**Matching a required formation energy within a set of crystals that contain indium**

This search looked for a crystal among 10 crystals that contain indium whose formation energy was -2.5323 eV/atom to within 0.0800 eV/atom. Each candidate was calculated separately with LDA in SIESTA 5.4.2.

Earlier calculations had already given mean nearest-neighbour distance for every candidate. These values are listed below.

```
candidate         mean nearest-neighbour distance (Å)
InCoSn2 (P-6m2)                                  2.60
ZrInCdNi2 (Cmmm)                                 2.55
In2Si2O7 (C2/m)                                  1.72
Sc2AlInN4 (P2/m)                                 2.16
GaIn6P7 (R3)                                     2.47
GaIn5N6 (P3m1)                                   2.09
GaInO3 (R32)                                     2.02
InAg5SnSb (Pmm2)                                 2.88
Y3Al2InN6 (P3m1)                                 2.06
In4Ag6AuPd (Cm)                                  2.84
```

In earlier results for crystals that contain indium, a higher formation energy was mostly found where the mean nearest-neighbour distance was larger. This trend guided the search.

For the first candidate, GaIn5N6, the calculated formation energy was -0.4451 eV/atom. The result was above the target, so the next candidate had a smaller mean nearest-neighbour distance. This was In2Si2O7 (1.72 Å), which gave -2.5470 eV/atom. This crystal was accepted as the one sought, which ended the search.